### Finding the pressure that gives InCu2Au (F-43m) a target minimum optical phonon frequency

Problem: find the pressure for which the minimum optical phonon frequency of InCu2Au (F-43m) is 113 cm⁻¹, within 2 cm⁻¹. Method: calculations with PBEsol, carried out in VASP 6.6.1. Calculations can only be carried out at the following settings: 0, 4, 8, 12 and 16 GPa.

We start at 0 GPa. The result is 103 cm⁻¹.

Next comes 4 GPa, which gives 112 cm⁻¹. It is chosen because the first run, made at the extreme setting, gave a value that was too low, so only settings on the opposite side are left to try. That result is close enough to 113 cm⁻¹, and the search stops after two runs.